# Finding the strain along [0001] under uniaxial stress that gives Zr2HfNbN4 (R3m) a desired transverse strain

Suppose we need the transverse strain of Zr2HfNbN4 (R3m) to be 0.3 %, within 0.1 %. Calculations with PBEsol in VASP tell us which strain along [0001] under uniaxial stress achieves this. Calculations are available only at the following settings: -1.5, -0.75, +0.75 and +1.5 %.

We begin at +0.75 % and obtain −0.2 %.

With the result too low, we can rely on a simple physical fact: a crystal that is stretched in one direction usually shrinks across it. The setting that this suggests next is −0.75 %, and it gives 0.2 %. With that, the target is met within the tolerance, and the search ends.